## Searching over biaxial strain in the (0001) plane for a target mean nearest-neighbour distance in MgTe (wurtzite)

The task is to find the biaxial strain in the (0001) plane at which MgTe (wurtzite) has a mean nearest-neighbour distance of 2.7944 Å. A result within 0.0030 Å counts. We use PET-MAD-S 1.6 in UPET 0.3.1. The available settings are -2.4, -1.2, 0, +1.2 and +2.4 %. No values in between can be computed here.

First try: 0 %. This gives 2.8000 Å.

Physics tells us that stretching a crystal usually moves its atoms apart. The value is too high, so we step to −1.2 %. The result is 2.7841 Å.

The search ends without a match. Settings −1.2 % and 0 % are neighbours, and the target of 2.7944 Å falls between their results. Neither result is close enough. The nearer one is 0 %, at 2.8000 Å. Drawing a straight line between them, we would expect the target at about −0.4 %.